**Picking a crystal by mean nearest-neighbour distance from crystals of three elements**

Among 13 crystals of three elements, I want the one whose mean nearest-neighbour distance comes to 1.843 Å within 0.040 Å. The mean nearest-neighbour distance is calculated with LDA in SIESTA, candidate by candidate.

I already have the mean atomic mass for each of them:

```
candidate,structure,mean atomic mass (u)
NbSO,Cmmm,47.0
Li2CdSn,Heusler,61.2
In4As3P,Amm2,89.4
Ga4AsN3,Cm,49.5
Ti3TaS8,P-3m1,48.4
Hf2SeS,Imm2,117.0
ScAl5N6,R32,22.0
MgCdS2,P4/mmm,50.2
KMgBi,P4/nmm,90.8
Al2BN3,Immm,17.8
MgCuO2,P-6m2,30.0
NaMgSb,P4/nmm,56.4
ZrHf2Se6,P-31m,102.4
```

Earlier results for crystals of three elements show that those with a higher mean atomic mass mostly have a larger mean nearest-neighbour distance. I use this to choose the next candidate.

I begin with MgCdS2 and get 2.637 Å. Above target, so I go to Al2BN3, with a lower mean atomic mass of 17.8 u, and get 1.856 Å. That is within tolerance: Al2BN3 gives 1.856 Å. Total: two runs.